## Search for a wanted minimum direct gap among crystals that contain germanium

We look for a crystal with a minimum direct gap of 1.163 eV, within 0.030 eV, among 9 crystals that contain germanium. Candidates are calculated one at a time with PBEsol, using GPAW 26.7.0. Before these calculations, the structures were relaxed with rev-vdW-DF2.

For each candidate, the mean atomic mass is already known and is given in the following table.

```
candidate           mean atomic mass (u)
Ge2BiSb3Te8 (Pm)                     124
GeTe (Pnma)                          100
GeTe (rock salt)                     100
GeBi2Sb2Te7 (P3m1)                   136
Sc3GeSbSe7 (P3m1)                     74
MgGeO2 (P4/nmm)                       32
Ge3PbSe3S (Pm)                        87
Ge2Sn2Te3Se (Pm)                     106
GeSnS2 (Pmc2_1)                       64
```

Among crystals that contain germanium, a higher mean atomic mass has mostly gone together with a smaller minimum direct gap in earlier results, and the search uses this to choose the next candidate. First, MgGeO2 is calculated, giving 2.159 eV. That is too high. A candidate with a higher mean atomic mass is needed, so Ge3PbSe3S (87 u) comes next and gives 0.773 eV. A straight line through the last two results puts the target at a mean atomic mass of about 72 u. Of the candidates left, Sc3GeSbSe7 comes nearest, at 74 u, and it gives 0.905 eV. That is too low. A candidate with a lower mean atomic mass is needed, so GeSnS2 (64 u) comes next and gives 1.150 eV. The result lies within the tolerance, which makes this the crystal the search set out to find.